**Crystals of three elements screened by density**

This search looks among 11 crystals of three elements for a density of 9.515 g/cm³ within 0.200 g/cm³. Candidates are taken one by one, and each is calculated with PET-MAD-S 1.6 in UPET 0.3.1.

The following table lists the candidates together with their known mean atomic mass.

```
candidate         mean atomic mass (u)
SrAs2O6 (P-31m)                     37
Ag6SnSb (Pmm2)                     111
Al3InN4 (Pm-3m)                     31
CdTiO3 (R-3)                        42
HgPb3Se4 (R-3m)                    142
Na2BrF (P4/mmm)                     36
Al2GaN3 (Cmc2_1)                    28
Al2CuPd (P-3m1)                     56
TiGaNi (P-62m)                      59
Sn2PbSe3 (P-3m1)                   114
Si4GePb (Imm2)                      65
```

For crystals of three elements, earlier results suggest that the density is mostly higher where the mean atomic mass is higher. We use this as a guide. The first candidate is TiGaNi, and its density comes out as 7.158 g/cm³. The value is too low. Ag6SnSb, whose mean atomic mass is higher at 111 u, comes next and gives 9.608 g/cm³. This crystal meets the target within the tolerance, and no further candidates need to be checked.